The search is for a crystal among 11 crystals that contain tin whose mean nearest-neighbour distance is 2.66 Å, within 0.04 Å. Candidates are calculated one at a time with PBE in VASP.

For all candidates, the mean atomic mass is known beforehand. It is listed below.

| candidate | mean atomic mass (u) |
|---|---|
| SnBi2S3 (Immm) | 105.48 |
| Zr2NbSnTe8 (P2/m) | 117.91 |
| SrZr2SnO6 (Pmm2) | 48.48 |
| ZrSi2Ge2SnN8 (Pm) | 37.39 |
| HfNb2SnO8 (P-4m2) | 50.92 |
| MgSnPb4Se2S4 (Pm) | 104.83 |
| Mg2HgSn2S5 (I4/mmm) | 64.69 |
| MgSn2O3 (P3m1) | 51.62 |
| SiGeSn2 (P-4m2) | 84.53 |
| Zn2GeSnO6 (R3) | 41.81 |
| TaFeSn2O6 (P4/mmm) | 57.02 |

Since earlier results for crystals that contain tin mostly pair a higher mean atomic mass with a larger mean nearest-neighbour distance, the candidates are chosen accordingly.

First, HfNb2SnO8 is calculated. Its mean nearest-neighbour distance comes out as 2.07 Å.

This is too low, so a crystal with a higher mean atomic mass comes next: SiGeSn2, with a mean atomic mass of 84.53 u. It gives 2.65 Å.

The result agrees with 2.66 Å within the tolerance, which identifies this crystal as the one sought.